**Screening crystals of space group P3m1 by shear modulus**

Which of 12 crystals of space group P3m1 has a shear modulus of 36.66 GPa, within 4.00 GPa? We calculated the shear modulus one candidate at a time with PET-OMat-S in UPET. The table below lists the mean nearest-neighbour distance of each candidate, as known from earlier calculations.

| candidate | mean nearest-neighbour distance (Å) |
|---|---|
| CrWPN | 2.205 |
| ZnSnN2 | 2.067 |
| Mg6Cd2Se3S5 | 2.508 |
| Zn5Hg3Se8 | 2.523 |
| ZnHg2Te2S | 2.680 |
| SiGe4Sn | 2.493 |
| Mg2ZnCdSe4 | 2.568 |
| BeHgS2 | 2.214 |
| Ni2AuPtSi2 | 2.341 |
| NbCrMo2C2 | 2.083 |
| SiSn2Pb5 | 2.877 |
| ZrTiRuN3 | 2.135 |

For crystals of space group P3m1, earlier results show a lower shear modulus mostly where the mean nearest-neighbour distance is larger, so this trend guides the search.

1. The search began with ZrTiRuN3, with a result of 108.34 GPa.
2. Since the result is too high, we chose Mg2ZnCdSe4, whose mean nearest-neighbour distance is larger at 2.568 Å, and obtained 17.34 GPa.
3. A linear estimate from the last two results points to a mean nearest-neighbour distance of about 2.476 Å. Among those left, SiGe4Sn (2.493 Å) is closest, with a result of 36.02 GPa.

The target, 36.66 GPa, is thus matched within the tolerance, and the search ends with this crystal after three runs.